## Which of the crystals that contain lithium has the wanted band gap

Among 10 crystals that contain lithium, one is sought whose band gap lies within 0.2 eV of 3.3 eV. Candidates are calculated one after the other, using HSE06 in the unnamed code. The geometries used here come from an earlier relaxation with r2SCAN. The mean atomic mass of each candidate is already known and listed below.

```
candidate            mean atomic mass (u)
Li3N (P6/mmm)                         8.7
CsLiCdF4 (P4/mmm)                    46.9
Cs2LiSbI6 (Fm-3m)                   115.6
LiAlO2 (I-42d)                       16.5
LiNbO3 (P4mm)                        29.6
LiCSN (R3m)                          16.3
Li2YSbTe2Se2 (P2/m)                  79.7
Li2Ga2Se3S (C2)                      52.8
KLiBi2O6 (R3m)                       56.0
Li2MgZrO4 (I-4m2)                    24.2
```

The choice is guided by earlier results for crystals that contain lithium. In these, a higher mean atomic mass mostly comes with a smaller band gap.

The first candidate is LiAlO2. Its band gap comes out at 7.0 eV.

Above the target. The search turns to Li2YSbTe2Se2, whose mean atomic mass is 79.7 u, a higher value. Its result is 1.1 eV.

Linear estimate from the last two results: mean atomic mass of about 56.1 u. Nearest remaining candidate: KLiBi2O6, at 56.0 u. Result: 0.0 eV.

The run for KLiBi2O6 went the wrong way. The mean atomic mass evidently does not settle the outcome by itself. Since the result was below the target, I moved to Li2MgZrO4, with a lower mean atomic mass of 24.2 u, and got 4.7 eV.

By a straight line through the last two results, the target lies at a mean atomic mass of about 33.7 u. Among those not yet calculated, LiNbO3 is closest, with 29.6 u. Its result is 3.4 eV.

The search ends with this crystal, after five runs. Its result is within the tolerance.